## Selecting from zinc vacancies in crystals that contain zinc by defect formation energy

Which of 17 zinc vacancies in crystals that contain zinc has a defect formation energy of 0.871 eV, to within 0.200 eV? Each candidate is calculated in turn with MACE-MPA-0 in MACE.

The candidates and their outward shift of the neighbours, taken from earlier calculations, are shown below.

| candidate | crystal structure | defect | mean outward shift of neighbours (Å) |
|---|---|---|---|
| Zn3Cd3SeS5 | Cm | Zn vacancy (site 1 of 3), cell of 23 atoms | -0.007 |
| TiVZn6 | P4/mmm | Zn vacancy (next to 2 Ti, 2 V and 8 Zn), cell of 31 atoms | -0.016 |
| TiZn | CsCl type | Zn vacancy, cell of 31 atoms | -0.105 |
| Mg2Zn2CdO5 | Cm | Zn vacancy (site 1 of 2), cell of 29 atoms | 0.253 |
| Zn2HgS3 | P6_3mc | Zn vacancy (site 2 of 2), cell of 35 atoms | -0.022 |
| MgZnO2 | P3m1 | Zn vacancy (site 2 of 3), cell of 35 atoms | 0.252 |
| Zn8Cu5 | I-43m | Zn vacancy (11-fold site), cell of 25 atoms | -0.094 |
| ZnBeO2 | P3m1 | Zn vacancy, cell of 35 atoms | 0.022 |
| Zn4SiGeO8 | I-4 | Zn vacancy, cell of 27 atoms | 0.087 |
| Zn3Ag3Ge2 | Pmm2 | Zn vacancy (site 2 of 2), cell of 31 atoms | -0.052 |
| MgZnS2 | P-4m2 | Zn vacancy, +1.5% biaxial strain in the (001) plane, cell of 31 atoms | 0.026 |
| Y3ZnTlP4 | P-43m | Zn vacancy, cell of 35 atoms | 0.182 |
| Zn2SnO4 | spinel | Zn vacancy, cell of 27 atoms | 0.147 |
| ScTaZnRe | F-43m | Zn vacancy, cell of 31 atoms | -0.080 |
| ScZnGaO4 | R3m | Zn vacancy, cell of 27 atoms | 0.211 |
| ZnO | Imm2 | Zn vacancy, −4.5% biaxial strain in the (110) plane, cell of 31 atoms | 0.065 |
| ThZn4 | I4/mmm | Zn vacancy (5-fold site), −1.5% biaxial strain in the (001) plane, cell of 24 atoms | -0.237 |

For zinc vacancies in crystals that contain zinc, previous results suggest that the defect formation energy is mostly higher when the outward shift of the neighbours is larger, and the candidates are chosen with this in mind.

The search starts with the Zn vacancy in Zn2SnO4, which gives 5.017 eV. Too high, so the Zn vacancy in TiZn is chosen next for its smaller outward shift of the neighbours of -0.105 Å. Its result is 1.849 eV. A linear estimate from the last two results points to an outward shift of the neighbours of roughly -0.183 Å. The closest remaining candidate is the Zn vacancy in ThZn4, at -0.237 Å, which gives 0.776 eV. This is the crystal being sought, so the search ends here.